For Ti4Si3Ge (Pmmm), the question is what biaxial strain in the (010) plane gives a strain normal to the plane of 1.1 %, within 0.3 %. Runs at different settings were calculated in GPAW with PBEsol. Only a fixed set of settings is available for the runs, namely -2, -1, +1 and +2 %.

A first run is made at +2 %, and it gives -2.7 %.

Because a crystal that is stretched in a plane usually gets thinner across it, and the value at this point is too low, it makes sense to move to +1 %. This run gave -1.3 %.

From the last two runs, a straight line would reach the target near -0.7 %. Since the nearest available setting is -1 %, the next run uses it and gives 1.3 %.

Since this lies within the tolerance, no further runs are needed.

For reference, the runs described so far are summarised below in the order in which they were done.

```
strain (%)  normal strain (%)
2                        -2.7
1                        -1.3
-1                        1.3
```